Target: a density of 5.53 g/cm³ for CdSe (wurtzite), within 0.04 g/cm³, set by share of Se replaced by S. Runs use PET-OMAD-S in UPET 0.3.1. Calculations are available only at 0, 16.7, 50, 83.3 and 100 %.

The search begins at 50 %, giving 5.28 g/cm³. Since the result is too low and the direction is not yet known, a second run at 83.3 % follows, giving 5.00 g/cm³. A linear estimate from the last two runs puts the target near 20 %. The closest setting available is 16.7 %, which gives 5.53 g/cm³. This meets the target within the tolerance, and no further runs are needed.